# Selection by formation energy within crystals that contain calcium

The aim of this search is to find which of 12 crystals that contain calcium has a formation energy of -2.961 eV/atom, within 0.100 eV/atom. The formation energy is calculated for one candidate at a time with PBE in the unnamed plane-wave code.

The volume per atom of each candidate is known from earlier calculations and is listed below.

\begin{tabular}{lr}
\hline
candidate & volume per atom (Å³) \\
\hline
SrCaScVO6 (I-4) & 12.07 \\
SrCaSn2O6 (P4/mmm) & 13.63 \\
Ca3Cu2HgO6 (P2/m) & 13.16 \\
Ca3HfAs2C (P-6m2) & 24.32 \\
BaCa3Zn2N4 (Amm2) & 18.22 \\
Ca2TaAlO6 (P4/mmm) & 11.85 \\
SrCa2Cu3O6 (Cmmm) & 12.54 \\
CaZr2PbO6 (Cmmm) & 13.98 \\
BaCaGa4P4 (P-3m1) & 22.83 \\
Na4Ca2CS2 (P4/mmm) & 23.27 \\
Ca2TiSnO6 (Pmm2) & 13.08 \\
BaCaSi4 (P-3m1) & 23.39 \\
\hline
\end{tabular}

For crystals that contain calcium, a larger volume per atom has mostly been accompanied by a higher formation energy in earlier results. This relation is used to direct the search.

The first candidate is Na4Ca2CS2, whose formation energy comes out as -0.254 eV/atom. The last result is too high, so a crystal with a smaller volume per atom was taken next: Ca2TaAlO6, with a volume per atom of 11.85 Å³. It gave -2.977 eV/atom. This identifies the crystal sought, and no further candidates need to be examined.